### Selecting the biaxial strain in the (001) plane for a given in-plane stress in YNiBi (half-Heusler)

The question considered here is which biaxial strain in the (001) plane brings the in-plane stress of YNiBi (half-Heusler) to -4.6 GPa, to within 0.4 GPa. It is answered by calculations in UPET 0.3.1 with PET-OMat-S+D3(BJ). Runs were possible at -2, -1, +1 and +2 % only, and the discussion below is confined to these settings.

The search begins at -1 %, where the result is -2.2 GPa. At -2 %, the calculation gives -4.5 GPa. This setting was selected because the preceding value was too high and because more stretching needs more tensile stress. The result agrees with the target of -4.6 GPa to within the tolerance, so no further runs are required.